Question: which biaxial strain in the (001) plane gives AlGa2InSb4 (Pm) a volume per atom of 30.41 Å³, to within 0.06 Å³? Runs with UPET at the PET-OMAD-S level settle it. Runs are available only at -1.6, -0.8, 0, +0.8 and +1.6 %.

Starting at 0 %, we obtain 30.09 Å³. With the value too low and given that stretching a crystal usually gives it more volume, the search continues at +1.6 %: 30.76 Å³. A straight line through the last two runs reaches the target near +0.76 %. The nearest available setting, +0.8 %, gives 30.42 Å³. The target, 30.41 Å³, is met within tolerance, and the search ends.